The goal is a density of 2.63 g/cm³ for KAlSiO4 (P6_3), within 0.01 g/cm³. The setting varied is the biaxial strain in the (11-20) plane. Calculations use PET-OMAD-S in UPET. Calculations are restricted to the settings -3, -2, -1 and 0 %.

The first run is at -3 %. It gives 2.71 g/cm³.
The current value is too high. It is known that stretching a crystal usually lowers its density. The search therefore moves to -2 %, which gives 2.67 g/cm³.
A straight line through the last two runs reaches the target at about -1.0 %. The nearest available setting is -1 %. The run at -1 % gives 2.63 g/cm³.
The result is close enough to the target. The search finishes after three runs.